The question here is which pressure gives GaBAsN (P-6m2) a lattice parameter a of 3.278 Å, within 0.001 Å. We calculate the lattice parameter a with PBE+D3(BJ), using Quantum ESPRESSO. Our runs are limited to the settings 0, 0.5, 1, 1.5 and 2 GPa.

At 0 GPa, our first run yields 3.291 Å. So far the result is too high. We know that pressure usually shortens the lattice parameters. This points to 0.5 GPa, which yields 3.288 Å. A linear estimate from the last two points puts the target at about 2.17 GPa. The closest setting available is 2 GPa, and it yields 3.278 Å. This lies within the tolerance of the target, so the search ends after three runs.